Aim: find which of 12 crystals of three elements reaches a volume per atom of 12.7 Å³, give or take 0.6 Å³. Method PBEsol, program VASP 6.6.1, one crystal at a time. I already have the mean atomic mass for each of them:

```
candidate	structure	mean atomic mass (u)
NaBiS2	Fdd2	74.0
TaVO4	P2_1/c	49.3
RbAgS	P4/nmm	75.1
La3AlO6	Cmc2_1	54.0
CoCu2Ag	R-3m	73.5
TiMoSi	half-Heusler	57.3
GaIn6P7	R3	69.7
Si2Se3S	C2	54.2
LiNiO2	R-3m	24.4
CoNiMo2	P3m1	77.4
Sn4S7O	R3m	59.6
B2AsN	P-4m2	27.6
```

Earlier results for crystals of three elements show that those with a higher mean atomic mass mostly have a larger volume per atom. I use this to choose the next candidate. For LiNiO2, the first candidate, the volume per atom is 8.2 Å³. Since the value is too low, I pick B2AsN, whose mean atomic mass is higher at 27.6 u. Result: 9.5 Å³. Too low, so next a crystal with a higher mean atomic mass: TaVO4, at 49.3 u. It gives 10.9 Å³. Linear estimate: a mean atomic mass of about 77.2 u. Among the remaining crystals CoNiMo2 comes closest at 77.4 u. It gives 13.0 Å³. This is the crystal sought. Search finished after four runs.